Selecting a crystal from crystals of space group P4/mmm by its shear modulus

We search 9 crystals of space group P4/mmm for a crystal with a shear modulus of 92.09 GPa, accepting deviations up to 3.00 GPa. Each candidate is calculated separately with MACE-MPA-0 in MACE 0.3.16.

Earlier calculations provide the mean nearest-neighbour distance for every candidate, and these values are collected in the table below.

```
candidate,mean nearest-neighbour distance (Å)
InPbSe2,3.039
NiPt,2.638
Fe2NiCuPt4,2.664
Fe2CoNi8Pd,2.502
LiTi2BiO6,2.090
Li2IBr,2.880
Cr2Fe2C,2.024
Ti4NiRu5,2.621
Co4Ni5Mo3,2.523
```

Earlier results for crystals of space group P4/mmm show that those with a larger mean nearest-neighbour distance mostly have a lower shear modulus, and this guides the choice of the next candidate. The calculation for InPbSe2, the first candidate, yields 18.16 GPa. The result is below the target, so we continue with Fe2CoNi8Pd, a candidate with a smaller mean nearest-neighbour distance (2.502 Å), and obtain 97.45 GPa. From the last two results on a straight line, the target lies at about 2.538 Å in mean nearest-neighbour distance. The run on Co4Ni5Mo3 (2.523 Å) gives 90.04 GPa. The search thus ends with Co4Ni5Mo3, whose value of 90.04 GPa meets the target within the tolerance. It took three runs.